We search for the share of Os replaced by Fe that brings the mean nearest-neighbour distance of In3Os (P4_2/mnm) to 2.59 Å within 0.01 Å, using PBEsol in VASP 6.6.1. The setup permits calculations at 0, 25, 50 and 100 % and at no other settings.

We start at 50 % and obtain 2.61 Å. Too high. Since one point does not fix the direction, a second run at 25 % follows and yields 2.64 Å. That moves away from the target, so we switch to 100 % on the other side and get 2.59 Å. This lies within the tolerance around the target of 2.59 Å, so the search stops after three runs.